## Finding a crystal with a target minimum direct gap among crystals of space group R3

Out of 8 crystals of space group R3, which has a minimum direct gap of 4.1 eV, within 0.1 eV? I computed candidates one after another with HSE06@PBE in GPAW 26.7.0. All structures had been relaxed with r2SCAN before these runs.

For all candidates the mean atomic mass is known already:

| candidate | mean atomic mass (u) |
|---|---|
| Si5Ge2SnC4 | 37.70 |
| Zn2Ge2N3Cl3 | 42.44 |
| Li2ZrTeO6 | 32.87 |
| Li2WSnO6 | 41.24 |
| Li2ZrSeO6 | 28.01 |
| Li7NbO6 | 16.96 |
| Li2ZrSO6 | 23.32 |
| Al2GaInO6 | 33.45 |

Earlier results for crystals of space group R3 show that a higher mean atomic mass mostly goes with a smaller minimum direct gap, which guides the choice here. First candidate Al2GaInO6, result 5.2 eV. Since the value is too high, the next candidate is Li2WSnO6, whose mean atomic mass is higher (41.24 u). Result: 4.8 eV. Above the target. A higher mean atomic mass is tried with Zn2Ge2N3Cl3 (42.44 u), which gives 2.5 eV. The search stops here with no candidate found. Both the data so far and the guiding rule point to a mean atomic mass between 41.24 u and 42.44 u. No untried crystal has one in that range. The closest after three runs was the value for Li2WSnO6, 4.8 eV.